**Exercise: choosing from crystals of space group R3m by minimum direct gap**

The target was a minimum direct gap of 0.73 eV, with a tolerance of 0.07 eV, and the candidates were 9 crystals of space group R3m. Each run used r2SCAN in VASP 6.6.1 and covered a single candidate. The calculations started from structures that had been relaxed with PBEsol.

Before any runs were made, the mean atomic mass of every candidate was available, and the table listed it.

```json
[
  {"candidate": "AgBiPI", "mean atomic mass (u)": 118.68},
  {"candidate": "Y2Sc2GaN5", "mean atomic mass (u)": 40.75},
  {"candidate": "Si2Ge3", "mean atomic mass (u)": 54.81},
  {"candidate": "GeSiC2", "mean atomic mass (u)": 31.18},
  {"candidate": "YAgSeO", "mean atomic mass (u)": 72.94},
  {"candidate": "Cd2PI", "mean atomic mass (u)": 95.67},
  {"candidate": "HgZnTe2", "mean atomic mass (u)": 130.29},
  {"candidate": "AlGa4As3P2", "mean atomic mass (u)": 59.26},
  {"candidate": "Al3InAs2P2", "mean atomic mass (u)": 50.94}
]
```

Earlier data on crystals of space group R3m showed a higher mean atomic mass mostly paired with a smaller minimum direct gap. The next candidate was chosen with this in mind.

1. The search started with Si2Ge3. Its minimum direct gap was 1.07 eV.
2. Being too high, the result led to the choice of YAgSeO, a crystal with a higher mean atomic mass of 72.94 u, which yielded 0.84 eV.
3. Since the last result was too high, a candidate with a higher mean atomic mass was taken. For Cd2PI (95.67 u), 0.46 eV was obtained.

The search was closed after three runs. Based on what had been computed and on the rule that steered the choice of candidates, a mean atomic mass between 72.94 u and 95.67 u was expected for the wanted crystal. No untried candidate fell between those bounds. The result nearest to the goal was 0.84 eV, obtained for YAgSeO.